## Selecting from crystals that contain gallium by minimum direct gap

Our task is to find, among 16 crystals that contain gallium, a crystal whose minimum direct gap is 1.805 eV, within 0.060 eV. Each candidate is calculated in turn with LDA, using CP2K 2026.2.

The volume per atom of each candidate is known from earlier calculations and is listed below.

```json
[
  {"candidate": "Al2GaB3P6 (P3m1)", "volume per atom (Å³)": 15.4},
  {"candidate": "Al4Ga2As4PN (C222)", "volume per atom (Å³)": 19.3},
  {"candidate": "GaN (zinc blende)", "volume per atom (Å³)": 11.2},
  {"candidate": "GaIn2AsP2 (P3m1)", "volume per atom (Å³)": 24.0},
  {"candidate": "GaInS2 (P-3m1)", "volume per atom (Å³)": 22.8},
  {"candidate": "YGa5N6 (P3m1)", "volume per atom (Å³)": 12.1},
  {"candidate": "AlGa2In2As5 (Imm2)", "volume per atom (Å³)": 24.3},
  {"candidate": "AlGa3Sb4 (Cm)", "volume per atom (Å³)": 27.9},
  {"candidate": "Sc2Al2GaSb5 (Imm2)", "volume per atom (Å³)": 30.2},
  {"candidate": "AlGaIn2As4 (P-4m2)", "volume per atom (Å³)": 24.8},
  {"candidate": "Ga4As3P (Pmm2)", "volume per atom (Å³)": 21.5},
  {"candidate": "YMgGaSnN4 (Pm)", "volume per atom (Å³)": 13.9},
  {"candidate": "ScGaCu2O4 (P-3m1)", "volume per atom (Å³)": 11.5},
  {"candidate": "GaAgSeS (I2_12_12_1)", "volume per atom (Å³)": 22.0},
  {"candidate": "ZnGa2Te4 (I-4)", "volume per atom (Å³)": 29.0},
  {"candidate": "Al2GaInO6 (P-6m2)", "volume per atom (Å³)": 10.7}
]
```

A useful guide comes from earlier results for crystals that contain gallium. Those with a larger volume per atom mostly have a smaller minimum direct gap, so we pick candidates with this in mind. First we calculate ScGaCu2O4 and find 1.708 eV. This is too low, so we turn to a crystal with a smaller volume per atom: Al2GaInO6, whose volume per atom is 10.7 Å³. It gives 2.112 eV. Too high, then, and so the next candidate should have a larger volume per atom. We take GaN (11.2 Å³) and find 1.816 eV. This is the crystal we were looking for, and the search ends here after three runs.